The density across crystals of space group C2 and the choice of a candidate

The task is to identify, among 14 crystals of space group C2, a crystal whose density equals 15.78 g/cm³ within 0.20 g/cm³. Calculations are performed with r2SCAN in VASP for one candidate at a time.

The following table lists the mean atomic mass of each candidate, which is already known.

```
candidate         mean atomic mass (u)
Cd2TeSe                          107.8
Fe2Se2S                           60.3
La3Y3Nb2O14                       49.7
SiGeSn2O8                         38.8
CuAg5As2S8                        63.1
Al4N3F3                           20.7
Cd2Cu2Ag2GeSnSe8                  86.9
Al3InCu2Au2Te8                   108.6
BeAg2SiS4                         47.6
HfWO5                             63.2
Mo3Si4Ge2                         60.6
CuPt                             129.3
ZnCuAgSnSe4                       83.9
Ge2Se3S                           69.0
```

Among crystals of space group C2, a higher mean atomic mass has in earlier results mostly gone together with a higher density. The search uses this to decide which candidate to try.

For CuAg5As2S8, with which the search opens, the result is 4.82 g/cm³. The result is below the target, so we continue with CuPt, a candidate with a higher mean atomic mass (129.3 u), and obtain 15.76 g/cm³. This crystal thus meets the target within the tolerance, which concludes the search after two runs.